The target is a Fermi velocity of 6.655 ×10⁵ m/s for MoP (WC type), with an accepted deviation of 0.030 ×10⁵ m/s. The required pressure is found from a series of PBEsol calculations in the unnamed plane-wave code. Calculations can be performed only at 0, 4, 8 and 16 GPa.

Starting at 0 GPa, the first result is 6.318 ×10⁵ m/s.

Because the first run was placed at the end of the available range and its value was too low, the search is restricted to the settings on one side. The next run uses 8 GPa, and 6.663 ×10⁵ m/s is obtained.

With this result inside the tolerance, the search is complete after two runs.